### A search of films that contain selenium for a given ionisation energy

Goal: an ionisation energy of 6.04 eV, within 0.07 eV, among 14 films that contain selenium. Candidates are run singly with r2SCAN in VASP. The band gap of each candidate is known from earlier calculations and is listed below.

| candidate | crystal structure | film | band gap (eV) |
|---|---|---|---|
| CdSeO4(100) | Pmn2_1 | 6.6 Å | 3.00 |
| ZnCd2Te2Se(010) | Imm2 | 8.8 Å | 1.55 |
| Sn2TeSe(11-20) | R-3m | 4.3 Å | 1.25 |
| PbSe(110) | rock salt | 11.0 Å | 0.30 |
| Pb3TeSe2(110) | P2/m | 3.8 Å | 0.56 |
| ZnAlAsSe(11-20) | R3m | 4.0 Å | 2.90 |
| HgSe(10-10) | P3_121 | 6.2 Å | 1.28 |
| ZrHfSe4(010) | P2_1/m | 7.9 Å | 1.09 |
| Cd3Se2S(100) | I-4m2 | 6.5 Å | 1.90 |
| Zn2CdHg3Se3S3(10-10) | P31m | 12.4 Å | 1.33 |
| MgCd2Te2Se(11-20) | P3m1 | 8.9 Å | 2.20 |
| Mg2SeS(100) | Pmmn | 9.4 Å | 1.68 |
| Pb2TeSe(001) | C2/m | 14.5 Å | 0.83 |
| HfSe2(001) | P2_1/c | 9.9 Å | 1.30 |

Earlier results for films that contain selenium show that those with a larger band gap mostly have a higher ionisation energy. This guides the choice of the next candidate.

Starting with Pb2TeSe(001), the calculated ionisation energy is 4.25 eV.

Cd3Se2S(100) follows, chosen for its larger band gap of 1.90 eV. Result: 5.91 eV.

Estimating linearly, the target corresponds to a band gap of about 1.98 eV. MgCd2Te2Se(11-20), at 2.20 eV, is run next and gives 5.79 eV.

MgCd2Te2Se(11-20) shifted the value the wrong way. Band gap does not account for everything here. To raise the value, ZnAlAsSe(11-20) (band gap 2.90 eV, so larger) is tried: 6.04 eV.

The result lies within the tolerance, so the search stops at this crystal.